Search over biaxial strain in the (0001) plane for a target density in Al2AsP (P3m1)

Calculations with r2SCAN in the unnamed plane-wave code were used to determine at which biaxial strain in the (0001) plane the density of Al2AsP (P3m1) comes to 3.090 g/cm³, within 0.009 g/cm³. Runs are available at -2, -1, 0, +1 and +2 % and at no other settings, which means the setting in question can only be one of these.

The search begins at 0 %, where the result is 3.060 g/cm³. It is known that stretching a crystal usually lowers its density. With the current value too low, this pointed the search toward -1 %, and the run there gave 3.107 g/cm³. The settings -1 % and 0 % sit next to each other and their results enclose 3.090 g/cm³, but both fall outside the tolerance. Of the two, -1 % comes closest, at 3.107 g/cm³. A straight line drawn between the results meets the target at roughly -0.6 %.